Calculations with PBE in VASP were used to find, among 11 crystals that contain magnesium, one whose volume per atom is 16.855 Å³, within 0.700 Å³. One candidate was calculated at a time. The following table lists the mean atomic mass of each candidate, as already known:

```
candidate            mean atomic mass (u)
MgCd3O4 (P-43m)                      53.2
MgCu2SnSe4 (C2/m)                    73.2
MgZn5Te6 (Cm)                        93.1
MgCdCo2O4 (Pm)                       39.8
Mg2PbSe3 (P-3m1)                     82.1
La2MgCrO6 (R-3)                      45.0
Mg3Ru2 (P4_132)                      55.0
MgHg4Te4Se (I-4)                    141.6
Tb13Mg7Co4 (R3m)                    103.0
Mg2CdSbCl3 (P4/mmm)                  55.6
MgSnO2 (Cm)                          43.8
```

Among crystals that contain magnesium, earlier results indicate that the volume per atom is mostly larger where the mean atomic mass is higher. This served as a guide in the search.

First, MgZn5Te6 was calculated, with a result of 30.376 Å³. Too high a result was obtained, and the next candidate, MgCdCo2O4, was picked for its lower mean atomic mass of 39.8 u. Its result is 13.151 Å³. The last two results, joined by a straight line, reach the target at a mean atomic mass of about 51.3 u. The candidate nearest to this, MgCd3O4 (53.2 u), gave 15.710 Å³. By a linear estimate through the last two results, the target lies at a mean atomic mass of about 59.2 u. Among the remaining candidates, Mg2CdSbCl3 is closest, at 55.6 u, and gave 25.379 Å³. The result exceeded the target, and Mg3Ru2, whose mean atomic mass was 55.0 u, was chosen for its lower mean atomic mass. It gave 16.791 Å³. This crystal is therefore the one that was looked for, and the search was ended there.